In this example we have 9 crystals of space group P2/m and want to find one whose minimum direct gap is 0.426 eV, within 0.090 eV. The minimum direct gap is calculated for one candidate at a time, using PBE in VASP. For these calculations we started from crystal structures that had been relaxed with PBEsol. To guide the search, we use the mean atomic mass, which is already known for every candidate and is listed in the following table.

<table>
<tr><th>candidate</th><th>mean atomic mass (u)</th></tr>
<tr><td>BaSrP4O12</td><td>30.0</td></tr>
<tr><td>Si2GeSnO8</td><td>31.3</td></tr>
<tr><td>BaCaMg4Sb4</td><td>76.2</td></tr>
<tr><td>BaCaMg4P4</td><td>39.9</td></tr>
<tr><td>Zr3TiO8</td><td>37.5</td></tr>
<tr><td>BaCaMg4Bi4</td><td>111.1</td></tr>
<tr><td>NaLaCd4P4</td><td>73.5</td></tr>
<tr><td>BaCaMg4As4</td><td>57.4</td></tr>
<tr><td>Hf3SiO8</td><td>57.6</td></tr>
</table>

Earlier work on crystals of space group P2/m shows a trend that helps here, since a higher mean atomic mass tends to come with a smaller minimum direct gap. Following this trend, we can pick the next candidate more sensibly. To get started, we calculate Hf3SiO8 and obtain 2.993 eV. This is too high, so we next try a crystal with a higher mean atomic mass: BaCaMg4Bi4, whose mean atomic mass is 111.1 u. It gives 0.448 eV. At 0.448 eV, BaCaMg4Bi4 meets the target, and we reached it after two runs.